How I found the biaxial strain in the (110) plane for a chosen volume per atom in Ba2SrCaTi4O12 (I4/mmm)

I searched for the biaxial strain in the (110) plane at which the volume per atom of Ba2SrCaTi4O12 (I4/mmm) comes to 11.785 Å³, with a tolerance of 0.020 Å³, running rigid-ion Morse in LAMMPS 22 Jul 2025. My runs are limited to -3, -2, -1 and 0 %, with nothing in between.

My first run was at −1 %, which gives 12.113 Å³. The current value is too high. I went to −2 % because stretching a crystal usually gives it more volume, and that run returned 11.947 Å³. From a linear estimate on the last two runs, the target should be at about −3.0 %. I went with −3 %, the nearest option, and it gives 11.785 Å³. Since this is within the tolerance, I ended the search here.